To find the pressure that gives Mg2Sn (antifluorite) a maximum zone-centre phonon frequency without LO shift of 202 cm⁻¹ (within 1 cm⁻¹), I ran a series of MACE-MPA-0 calculations in MACE. Only the following settings can be run: 0, 1, 2 and 3 GPa.

I started at 0 GPa, which gives 199 cm⁻¹. At an end of the range, the first value was too low. There is nothing further out to try, so the search steps inward to 2 GPa, where the value is 214 cm⁻¹.

Going between 0 GPa and 2 GPa, where the target must lie, the run at 1 GPa gives 206 cm⁻¹. No setting hits the target. The target of 202 cm⁻¹ lies between the results for 0 GPa and 1 GPa, which are neighbouring settings, but neither result is within tolerance. The closest is 0 GPa, with 199 cm⁻¹. A straight line between the two results reaches the target at about 0.4 GPa.